Here the question is which of 16 crystals that contain nitrogen has a density of 14.5 g/cm³, within 0.4 g/cm³. To answer it, I calculate the density with PBEsol in GPAW 26.7.0, one crystal at a time. The following list shows the mean atomic mass of all candidates, which is available before the search begins.

```
candidate  structure  mean atomic mass (u)
ZrTaW4N6        P3m1                 90.96
Hf3Ge3N8          R3                 61.82
ZnSnN2         P-6m2                 53.03
ZrMoCN         P-3m1                 53.30
NbMoN2          Pnnm                 54.22
Zr2W3N5        P-6m2                 80.40
TiW5N6          C2/m                 87.59
YAlN2         P4/mmm                 35.98
HgCN2           R-3m                 60.15
Si2GeN4       P2_1/m                 26.40
Ge2SnN4           Pm                 45.71
HfSi5N8           Pm                 30.78
VN           WC type                 32.47
Zr3TiN4       I4/mmm                 47.20
Zr2CN            R3m                 52.12
Si3Ge3N8        R-3m                 29.59
```

Among crystals that contain nitrogen, a higher mean atomic mass mostly goes with a higher density, as earlier results show. This tells me which candidate to try.

I start with HfSi5N8, whose density comes out as 4.4 g/cm³. The result lies below the target. Next I take ZrTaW4N6, with a higher mean atomic mass of 90.96 u, and obtain 14.6 g/cm³. With this crystal I have found the one with 14.5 g/cm³, after two runs in all.